## The strain along [110] under uniaxial stress at which BaF2 (fluorite) reaches a target band gap

The question is which strain along [110] under uniaxial stress gives BaF2 (fluorite) a band gap of 6.66 eV, within 0.01 eV. It is answered by calculations with PBEsol, carried out in Quantum ESPRESSO. Calculations are available only at the following settings: -1.5, 0, +1.5 and +3 %.

Starting at 0 %, the result is 6.74 eV.

The value is too high. As a single run gives no direction, a second is made at +1.5 %, giving 6.71 eV.

A straight line through the last two runs reaches the target at about +4.0 %. The nearest available setting is +3 %, which gives 6.66 eV.

As this falls within the tolerance, the search is complete.

The table below lists every run described above, in the order in which it was carried out.

| strain (%) | band gap (eV) |
|---|---|
| 0 | 6.74 |
| 1.5 | 6.71 |
| 3 | 6.66 |